## Crystals with the rock-salt structure screened for lattice parameter a

Goal: find, among 9 crystals with the rock-salt structure, a crystal whose lattice parameter a is within 0.060 Å of 5.944 Å. The lattice parameter a of each candidate is calculated separately with LDA in CP2K 2026.2. Already available is the mean atomic mass of every candidate, as shown below.

| candidate | mean atomic mass (u) |
|---|---|
| VB | 31 |
| InF | 67 |
| NiI | 93 |
| GaSe | 74 |
| GeO | 44 |
| SbTe | 125 |
| SiSn | 73 |
| CdTe | 120 |
| ScN | 29 |

Earlier results show a trend for crystals with the rock-salt structure. Those whose mean atomic mass is higher mostly have a larger lattice parameter a, and this guides the selection.

Candidate 1, SbTe, yields 6.230 Å. The result exceeds the target. Moving to a lower mean atomic mass, we take CdTe (120 u), which gives 5.971 Å. This is the crystal the search was looking for.